**A search through crystals with the cubic perovskite structure that contain oxygen for a wanted value of density**

We look for a crystal with a density of 9.130 g/cm³, give or take 0.200 g/cm³, among 10 crystals with the cubic perovskite structure that contain oxygen. The calculations use PET-OMAD-S in UPET and are done for one candidate at a time.

The mean atomic mass is already known for every candidate, as listed below.

| candidate | mean atomic mass (u) |
|---|---|
| BaSnO3 | 60.8 |
| PbTiO3 | 60.6 |
| KNbO3 | 36.0 |
| CaSnO3 | 41.4 |
| MgSnO3 | 38.2 |
| SnPbO3 | 74.8 |
| CaNbO3 | 36.2 |
| SrMoO3 | 46.3 |
| SiPbO3 | 56.7 |
| SrSnO3 | 50.9 |

For crystals with the cubic perovskite structure that contain oxygen, earlier results suggest that the density tends to be higher when the mean atomic mass is higher. We let this guide the search.

1. Starting with BaSnO3, we find a density of 7.189 g/cm³.
2. Since the value is too low, we look for a higher mean atomic mass. SnPbO3, at 74.8 u, gives 9.184 g/cm³.

Since this crystal meets the target, the search is finished after two runs.